The aim is to find, among 11 crystals that contain sulfur, one with a mean nearest-neighbour distance of 2.59 Å, to within 0.02 Å. Candidates are calculated one after another with PET-OMat-S, using UPET. The table below gives the known mean atomic mass of each candidate.

```
candidate    structure  mean atomic mass (u)
Mg2PbSe2S        P-3m1                  74.3
Zr3S4             Cmmm                  57.4
Y2MgGeS6         P-6m2                  46.7
ZnHgSeS            R3m                  94.3
Ge3SeS2         I4/mmm                  60.2
HfTi3S8          I-42m                  48.2
Li12Mn4SO11       Amm2                  18.3
Fe2SbAsS2          P-1                  62.1
HgSnS2           P-4m2                  95.9
Cd4Te2SeS         Amm2                 102.0
Zn6Se5S             Cm                  68.3
```

Among crystals that contain sulfur, a higher mean atomic mass has mostly gone with a larger mean nearest-neighbour distance in earlier results. The search uses this to pick candidates. First calculated: Mg2PbSe2S, giving 2.78 Å. Above the target. Next is Zr3S4, with a mean atomic mass of 57.4 u, which is lower. The calculation gives 2.58 Å. That matches the target 2.59 Å within the tolerance, and the search ends after two runs.